Finding the biaxial strain in the (100) plane that gives GaInS3 (C2/m) a target mean nearest-neighbour distance

The question is which biaxial strain in the (100) plane brings the mean nearest-neighbour distance of GaInS3 (C2/m) to 2.353 Å within 0.001 Å. I calculate this with PBE in VASP. My calculations cover -2, -1, 0, +1 and +2 % and nothing else.

Starting at 0 %, I get 2.364 Å. Because stretching a crystal usually moves its atoms apart and the current value is too high, the next setting to try is -2 %. It gives 2.353 Å. This falls within the tolerance, so I ended the search.